## Finding the number of layers that gives SnO (P4/nmm) a chosen minimum direct gap

We want to find the number of layers at which SnO (P4/nmm) has a minimum direct gap of 1.771 eV, give or take 0.050 eV. To get there we run PBE+D3(BJ) calculations in VASP 6.6.1. The settings we can run are 1, 2, 3 and 4 layers, and those are the only ones available to us.

The first run is at 2 layers, and it gives 2.186 eV.

That is too high, and from one run we can't tell which way to go. So we try 4 layers as well, which gives 1.798 eV.

This is close enough to 1.771 eV, and we can stop after two runs.